Which biaxial strain in the (0001) plane gives MgCd2S3 (P3m1) a mean nearest-neighbour distance of 2.493 Å within 0.001 Å? Calculations with PET-OMAD-S in UPET 0.3.1 answer this. Calculations are available only at 0, +1.2, +2.4 and +3.6 %.

The search begins at +2.4 %, with a result of 2.500 Å. The value so far is too high. Since stretching a crystal usually moves its atoms apart, the next run uses 0 %, which gives 2.483 Å. A linear estimate from the last two points gives about +1.4 %. The closest setting available, +1.2 %, gives 2.493 Å. With the result this close to 2.493 Å, within the tolerance, no further runs are needed. The search took three runs.